**Exercise: a search through films with (11-20) faces that contain selenium for a chosen minimum direct gap**

Which of 9 films with (11-20) faces that contain selenium has a minimum direct gap of 1.495 eV, within 0.040 eV? We calculate the minimum direct gap with PBE in CP2K, one candidate at a time. For each candidate, the mean nearest-neighbour distance is known from earlier calculations, as shown in the table.

| candidate | crystal structure | film | mean nearest-neighbour distance (Å) |
|---|---|---|---|
| SnPbSeS(11-20) | R3m | 4.3 Å | 2.717 |
| Cd2SeS(11-20) | R3m | 4.3 Å | 2.523 |
| ZnCdSeS(11-20) | P3m1 | 4.1 Å | 2.366 |
| Cd2TeSe(11-20) | P3m1 | 9.1 Å | 2.698 |
| K3Ca3Se2C3O7F3(11-20) | – | 8 Å, Se at the surface | 1.824 |
| Sn2SeS(11-20) | R-3m | 4.2 Å | 2.707 |
| SnPbSe2(11-20) | R-3m | 8.7 Å | 2.838 |
| Ca3Se2S(11-20) | P-6m2 | 4.1 Å | 2.751 |
| ZnCdTeSe(11-20) | R3m | 4.3 Å | 2.521 |

For films with (11-20) faces that contain selenium, a larger mean nearest-neighbour distance mostly goes with a smaller minimum direct gap, according to earlier results. This helps us decide which candidate to try. Our first run is for Cd2SeS(11-20), which gives 2.069 eV. We need a lower result, which points to a larger mean nearest-neighbour distance. SnPbSe2(11-20), with 2.838 Å, gives 0.984 eV. From a linear estimate based on the last two runs, the target should lie at a mean nearest-neighbour distance near 2.690 Å. The closest candidate left is Cd2TeSe(11-20), with 2.698 Å. Its result is 1.482 eV. That meets the target of 1.495 eV within the tolerance, so this is the crystal we wanted.